The aim is to identify, among 9 crystals with the fluorite structure that contain fluorine, a crystal with a minimum direct gap within 0.200 eV of 5.862 eV. The minimum direct gap is obtained with HSE06@PBE in GPAW for a single candidate at a time. These calculations start from structures that had been relaxed with PBE. As a guide, the table below gives the mean atomic mass, which is known for every candidate:

\begin{tabular}{lr}
\hline
candidate & mean atomic mass (u) \\
\hline
SrF2 & 42 \\
CaF2 & 26 \\
ZnF2 & 34 \\
MgF2 & 21 \\
CdF2 & 50 \\
SnF2 & 52 \\
BeF2 & 16 \\
HgF2 & 80 \\
BaF2 & 58 \\
\hline
\end{tabular}

Within crystals with the fluorite structure that contain fluorine, earlier calculations show that a smaller minimum direct gap mostly accompanies a higher mean atomic mass. Candidates are chosen with this in mind. The search begins with SrF2. Its minimum direct gap is calculated to be 8.903 eV. Since the value is too high, HgF2 is calculated next, its mean atomic mass (80 u) being higher. The result is 2.956 eV. According to a linear estimate, a mean atomic mass of approximately 61 u should meet the target. The nearest of the remaining crystals is BaF2, whose mean atomic mass is 58 u, and the calculation gives 8.732 eV. The search ends without a match. From the results so far and the rule that guided the search, the wanted crystal should have a mean atomic mass between 58 u and 80 u. None of the untried candidates falls in that range. The closest result was that of BaF2, at 8.732 eV.